This section looks for the pressure at which Y2PF3 (Cmmm) has a mean nearest-neighbour distance of 2.265 Å. A deviation of 0.004 Å is allowed. The calculations use PET-MAD-S 1.6 in UPET. We were limited to runs at 0, 2, 4 and 6 GPa.

A first run is made at 0 GPa. It gives 2.273 Å. So far the result is too high. Since pressure usually brings the atoms closer together, the next setting should be 4 GPa. The run with 4 GPa gives 2.237 Å.

The results at 0 GPa and 4 GPa are on opposite sides of the target. I therefore chose 2 GPa, which lies between them. The result is 2.254 Å. Between 0 GPa and 2 GPa there is no further setting. The target of 2.265 Å lies between their two results. Still, both are outside the tolerance. Of the two, 0 GPa comes closest with 2.273 Å. A linear estimate gives about 0.8 GPa for the target.

Here are all the runs in the order they were carried out.

```
pressure (GPa)  mean nearest-neighbour distance (Å)
0                                             2.273
4                                             2.237
2                                             2.254
```